Using r2SCAN in the unnamed code, the biaxial strain in the (001) plane was adjusted from run to run to bring the volume per atom of CdCu2SnTe2S2 (Fmm2) to 25.85 Å³, within 0.03 Å³. The available settings are limited to 0, +1, +2 and +3 %.

Run 1 is at 0 % and gives 25.46 Å³.

It is known that stretching a crystal usually gives it more volume. As the value at this point was too low, +1 % was chosen next and returned 25.65 Å³.

A straight line through the last two runs reaches the target at about +2.1 %. The nearest available setting is +2 %, which gives 25.83 Å³.

This meets the target within the tolerance, and the search finished after three runs.